# Finding the biaxial strain in the (001) plane that gives Ge2N2O (Cmc2_1) the wanted band gap

For Ge2N2O (Cmc2_1), I want to know at which biaxial strain in the (001) plane the band gap equals 2.085 eV to within 0.020 eV. I run GPAW with PBE at a series of settings to find out. My runs are restricted to 0, +1, +2 and +3 %.

I started at 0 %, which gives 2.486 eV. Since the first value, taken at one end of the available settings, was too high, the remaining candidates all lie on a single side. Next comes +1 %, and it gives 2.379 eV. A straight line through the last two runs reaches the target at about +3.7 %. The nearest available setting is +3 %, which gives 2.076 eV. This meets the target within the tolerance, so I concluded the search after three runs.

The table below lists all the runs I have described so far, in the order I made them.

| strain (%) | band gap (eV) |
|---|---|
| 0 | 2.486 |
| 1 | 2.379 |
| 3 | 2.076 |